Problem: at which pressure does the change in volume per atom of AlInAs2 (P-4m2) reach −8.015 %, within 0.300 %? Calculations with PET-OMAD-S in UPET answer this. At settings other than 2, 4, 6 and 8 GPa, no runs are possible.

At 8 GPa, the first run gives −9.860 %. Result of the first run: too low, at an extreme setting. That leaves the settings on one side only. Next: 6 GPa, which gives −7.881 %.

Since this lies within the tolerance of the target value, no further runs are needed. Exactly −8.015 % would lie near 6.14 GPa, interpolated between the runs.